**Screening crystals of space group Cm that contain nitrogen for a crystal with a given Young's modulus**

The task is to pick, from 14 crystals of space group Cm that contain nitrogen, a crystal with a Young's modulus of 342 GPa within 10 GPa. We calculate the Young's modulus with MACE-MPA-0 in MACE, one candidate at a time. Earlier calculations give the formation energy for every candidate, as listed in the following table.

\begin{tabular}{lr}
\hline
candidate & formation energy (eV/atom) \\
\hline
Ti5Mo2C3N4 & -1.1408 \\
TiSiN2O & -1.7691 \\
NbVN2 & -0.9271 \\
Al3GaIn2N6 & -0.7557 \\
Ta5VN3 & -0.8812 \\
Zr2HfTi3N6 & -1.7385 \\
GaIn2N3 & -0.1059 \\
Al3Ga2AsN6 & -0.6874 \\
ZrHf5C3N3 & -1.3339 \\
YAl2GaN4 & -1.0757 \\
Ga3BAs3N & -0.0641 \\
Al4PN3 & -1.0321 \\
Zr2HfMoN4 & -1.1450 \\
Sc3AlGaInN6 & -1.0907 \\
\hline
\end{tabular}

Since earlier results for crystals of space group Cm that contain nitrogen show that a higher formation energy mostly goes with a lower Young's modulus, this trend serves as a guide in the search.

1. The search opens with Al3Ga2AsN6, whose Young's modulus is 114 GPa.
2. The value lies below the target, so the next candidate should have a lower formation energy. We choose Zr2HfTi3N6 (-1.7385 eV/atom) and obtain 340 GPa.

The result for Zr2HfTi3N6, 340 GPa, is within the tolerance, so the search ends here after two runs.